At which biaxial strain in the (111) plane does the maximum zone-centre phonon frequency without LO shift of NbRh3 (Cu3Au type) come to 263.4 cm⁻¹, within 3.0 cm⁻¹? The search answers this with HISS calculations in the unnamed code. Calculations are available only at -3, -2, -1 and 0 %.

The starting point is 0 %. There the value is 246.9 cm⁻¹. A value that is too low came from the first run. That run used a setting at the end of the range. The remaining candidates all lie on one side. −2 % comes next. The result is 282.4 cm⁻¹. The straight line through the last two points gives −0.9 %. The nearest possible setting is −1 %. There the value is 264.5 cm⁻¹. This value is close enough to the target. The search is complete.

The runs described above are listed below in the order in which they were made.

```
strain (%),"max. phonon at Γ, no LO shift (cm⁻¹)"
0,246.9
-2,282.4
-1,264.5
```